Suppose we need the mean nearest-neighbour distance of Li13Sn5 (P-3m1) to be 2.635 Å, within 0.010 Å. We find the pressure that achieves this by calculating with r2SCAN in the unnamed plane-wave code at one setting after another. Only a fixed set of settings is available for the runs, namely 0, 3, 6 and 9 GPa.

Our first calculation is at 0 GPa. The result is 2.799 Å.

The result so far is too high. Since pressure usually brings the atoms closer together, the next setting should lie on the side that corrects this, so we ran 6 GPa, which gave 2.665 Å.

We are closer but not there yet. Continuing in the same direction to 9 GPa, we find 2.617 Å.

The target of 2.635 Å falls between the results of the neighbouring settings 6 GPa and 9 GPa. Because neither result is within the tolerance and there is nothing in between to try, the search ends here. The closest result, 2.617 Å, comes from 9 GPa. A straight-line estimate between the two gives about 7.9 GPa.